Using PBEsol in GPAW, we calculate the mean nearest-neighbour distance of 12 crystals that contain hafnium one at a time until one reaches 2.645 Å, within 0.020 Å.

For each candidate, the table gives the known mean atomic mass.

```
candidate,mean atomic mass (u)
Zr5Hf2CN6 (Cm),64.9
ZrHfPt2Ge2 (P-4m2),134.2
ZrHf2TiSe8 (I-42m),94.0
ZrHfC2 (Imma),73.4
Ca3Zr2HfO9 (Cmmm),41.7
HfTi3N4 (Pm-3m),47.3
Hf3Ru3BiAsP (P-6),128.2
ZrHfGe2O6 (P4/mmm),51.1
HfSnSe2S2 (Cm),86.5
HfCoSi (half-Heusler),88.5
HfTiWC (P-6m2),105.6
HfTiN (Cmmm),80.1
```

For crystals that contain hafnium, earlier results link a higher mean atomic mass to a larger mean nearest-neighbour distance in most cases. We let this steer the search.

For ZrHfGe2O6, our first candidate, the mean nearest-neighbour distance is 2.206 Å. That is too low, so we turn to a crystal with a higher mean atomic mass: Hf3Ru3BiAsP, with 128.2 u. It gives 2.551 Å. The value is too low. Next comes ZrHfPt2Ge2, whose mean atomic mass of 134.2 u is higher, and it gives 2.648 Å. So this is the crystal we want. The search takes three runs in total.